The aim is to find, among 11 crystals of space group C2/m, one whose mean nearest-neighbour distance equals 2.8877 Å within 0.0300 Å. Candidates are calculated one at a time with PET-MAD-S 1.6, using UPET 0.3.1. For each candidate, the mean atomic mass is available in advance, as listed below.

```json
[
  {"candidate": "ZrTi2SnS8", "mean atomic mass (u)": 47},
  {"candidate": "Ge7Se5S2", "mean atomic mass (u)": 69},
  {"candidate": "Mg6Te4SeS", "mean atomic mass (u)": 64},
  {"candidate": "Cu5Pd", "mean atomic mass (u)": 71},
  {"candidate": "CuAu2Sn3", "mean atomic mass (u)": 136},
  {"candidate": "Zr3HfN4", "mean atomic mass (u)": 64},
  {"candidate": "AlGaS3", "mean atomic mass (u)": 39},
  {"candidate": "CdSn5Se6", "mean atomic mass (u)": 98},
  {"candidate": "HfTiSi4", "mean atomic mass (u)": 56},
  {"candidate": "Sc3AlGa2N6", "mean atomic mass (u)": 32},
  {"candidate": "Sr2ZrCN4", "mean atomic mass (u)": 42}
]
```

Earlier results for crystals of space group C2/m link a higher mean atomic mass to a larger mean nearest-neighbour distance in most cases, and the candidates are chosen accordingly.

1. Cu5Pd is calculated first and gives a mean nearest-neighbour distance of 2.5277 Å.
2. Since the result falls short of the target, the next candidate has a higher mean atomic mass. This is CdSn5Se6 (98 u), which gives 2.8954 Å.

This crystal is therefore the one sought, found after two runs.